At which biaxial strain in the (001) plane does the mean nearest-neighbour distance of ZrO2 (P4_2/nmc) come to 2.100 Å, within 0.002 Å? This is determined by calculations with PBEsol in VASP 6.6.1. The search is confined to -2.4, -1.2, 0, +1.2 and +2.4 %, since runs are possible at these settings only.

The initial calculation is made at 0 % and returns 2.077 Å. Status: the value is too low. It is known that stretching a crystal usually moves its atoms apart. Setting +1.2 % lies on the side this indicates, and its result is 2.088 Å. The last two runs, joined by a straight line, point to roughly +2.5 %. Run at +2.4 %: 2.099 Å. This is within tolerance of the target, and the search ends.